Which of 9 crystals of space group P-6m2 has a minimum optical phonon frequency of 107.88 cm⁻¹, within 4.00 cm⁻¹? The minimum optical phonon frequency is calculated with PBEsol in GPAW for one candidate at a time. The table below lists the bulk modulus of every candidate, taken from earlier calculations.

```
candidate	bulk modulus (GPa)
NbRuGe	228.4
RbSr2AsI2	23.4
TiTaSi2	170.2
KAgMo2C2	112.0
In3Br2Cl	18.2
La2LuScO6	143.9
NiPtRu2	298.0
Cr3Ge2	195.7
TiMoSi2	173.8
```

Earlier results for crystals of space group P-6m2 show that those with a higher bulk modulus mostly have a higher minimum optical phonon frequency. This guides the choice of candidates.

The first candidate is KAgMo2C2, with a minimum optical phonon frequency of 58.93 cm⁻¹.

That is too low. Next comes a crystal with a higher bulk modulus: Cr3Ge2, at 195.7 GPa. It gives 106.49 cm⁻¹.

This crystal matches the target of 107.88 cm⁻¹. The search ends after two runs.